## Setting the density of WMoN2 (P-3m1) through adjustment of the pressure

This section determines, by r2SCAN calculations in VASP, the pressure that brings the density of WMoN2 (P-3m1) to 12.96 g/cm³ with a tolerance of 0.03 g/cm³. It should be borne in mind that the workflow permits runs at 0, 4, 8 and 16 GPa alone.

The search begins at 0 GPa, where the value is 12.70 g/cm³.

It is known that pressure raises the density. With the present value too low, the search therefore moves to 4 GPa, which returns 12.83 g/cm³.

The last two points, joined by a straight line, meet the target at around 8.0 GPa. Taking the nearest available setting, 8 GPa, the result is 12.96 g/cm³.

The target is reached to within tolerance, and the search ends.

The runs described above are listed in the table below in the order in which they were carried out.

```
pressure (GPa),density (g/cm³)
0,12.70
4,12.83
8,12.96
```